### Finding the pressure that gives Ba2ZrTiO6 (P4/mmm) the wanted density

At which pressure does Ba2ZrTiO6 (P4/mmm) have a density of 6.20 g/cm³? We accept a deviation of 0.01 g/cm³. The calculations use PW91 in VASP. Only the settings 0, 2, 4, 6 and 8 GPa can be used for the runs.

The first run is at 0 GPa. It gives 5.98 g/cm³. The current value is too low. Because pressure raises the density, the next setting is 4 GPa. This run gives 6.12 g/cm³. A straight line through the last two runs reaches the target at about 6.3 GPa. The nearest available setting is 6 GPa. It gives 6.19 g/cm³. This is within the tolerance, so the search ends.